At which share of Te replaced by Se does the effective electron mass of Cs2Te3 (Cmc2_1) reach 0.608 mₑ, within 0.009 mₑ? Calculations with mBJ in VASP answer this. Structure relaxation was done with r2SCAN prior to the calculations listed here. Values are available at 0, 50, 83.3 and 100 %. Other settings have no entries.

First run: at 50 %, 0.516 mₑ. Too low. A single run gives no direction, so we try 100 %. The result is 0.629 mₑ. By a straight line through the last two points, the target lies at about 91 %. Nearest setting: 83.3 %. Result: 0.607 mₑ. The result is within the tolerance, so no further run is needed.